Calculations with PET-MAD-S 1.6 in UPET are used to find the biaxial strain in the (001) plane at which the volume per atom of HfSn3O8 (P2/m) matches 12.314 Å³, with a tolerance of 0.020 Å³. Runs were possible at -1.2, 0, +1.2 and +2.4 % only, and the discussion below is confined to these settings.

At 0 %, the initial calculation yields a value of 12.201 Å³. At +2.4 %, the calculation gives 12.418 Å³. This setting was selected because the preceding value was too low and because stretching a crystal usually gives it more volume. Drawing a straight line through the two most recent results, the target would be met at approximately +1.2 %. The calculation is therefore made at +1.2 %, the nearest available setting, and gives 12.311 Å³. The result agrees with the target of 12.314 Å³ to within the tolerance, so no further runs are required.

The table that follows records each run in turn, from the first to the last.

```
strain (%)  volume per atom (Å³)
0                         12.201
2.4                       12.418
1.2                       12.311
```